We look for the biaxial strain in the (0001) plane that brings the in-plane stress of Mg2TiGeO6 (R3) to -6.290 GPa, to within 0.600 GPa, with MACE-MPA-0 calculations run in MACE. Runs can be done only at -1.6, -0.8, +0.8 and +1.6 %.

Starting point: -0.8 %, giving -3.200 GPa. The value so far is too high. Since more stretching needs more tensile stress, the next setting is -1.6 %, which gives -6.502 GPa. The result is close enough to -6.290 GPa, and the search ends here.